Screening crystals that contain magnesium for a target transverse speed of sound

Using PBEsol in Quantum ESPRESSO, we calculate the transverse speed of sound of 13 crystals that contain magnesium one by one until we find a transverse speed of sound of 3.8 km/s within 0.1 km/s.

The table lists the mean atomic mass of the candidates, which is known in advance.

```
candidate          mean atomic mass (u)
MgHg2Te3 (P3m1)                   134.7
Rb2MgF4 (I4/mmm)                   38.7
Mg2SeS (P4/mmm)                    39.9
Mg3GaP (Pm-3m)                     34.7
MgHfB2O6 (R-3)                     32.0
MgHgS2 (P3m1)                      72.3
BaMg2Si2 (I4/mmm)                  48.4
Ba3MgO4 (Pm-3m)                    62.5
MgZnCdS3 (P3m1)                    49.7
CaMg2Sb2 (P-3m1)                   66.4
MgS (zinc blende)                  28.2
Mg2SiSnN4 (I-4)                    31.4
SrMg2AsP (P3m1)                    48.4
```

Earlier results for crystals that contain magnesium show that those with a higher mean atomic mass mostly have a lower transverse speed of sound. We use this to decide which candidate to try next.

We start with SrMg2AsP and obtain 3.4 km/s. With the value too low, the next choice is MgHfB2O6, which has a lower mean atomic mass of 32.0 u and gives 3.8 km/s. That makes it the crystal we set out to find.